Calculations with rev-vdW-DF2, run in VASP, are used to find the share of Sn replaced by Ge that brings the volume per atom of SnSe (Pnma) to 26.373 Å³, allowing 0.200 Å³ either way. The choice is limited, as the calculations can be carried out only at 0, 25, 62.5, 87.5 and 100 %.

The first run, at 100 %, gives 23.544 Å³. The search began at an extreme setting, and the result came out too low. That leaves settings on one side only. Trying 87.5 % next gives 24.066 Å³.

Drawing a straight line through the two most recent results puts the target near 32 %. We run at 25 %, the closest setting on offer, and get 26.397 Å³. The result is within the tolerance, so the search finishes after three runs.